# Tuning the volume per atom of Si (C2/m) through the biaxial strain in the (001) plane

The question is at which biaxial strain in the (001) plane the volume per atom of Si (C2/m) reaches 21.61 Å³, within 0.05 Å³. It is answered by PET-OMat-S calculations in UPET 0.3.1. The runs are restricted to -0.8, 0, +0.8 and +1.6 %.

A first run at +1.6 % gives 21.71 Å³.

It is known that stretching a crystal usually gives it more volume. With the current value too high, the search was therefore moved to +0.8 %, which gave 21.47 Å³. Between the neighbouring settings +0.8 % and +1.6 % the target of 21.61 Å³ is crossed, yet neither result falls within the tolerance. The best result, 21.71 Å³, was obtained at +1.6 %. If a straight line is drawn between the two results, 21.61 Å³ is reached at about +1.27 %.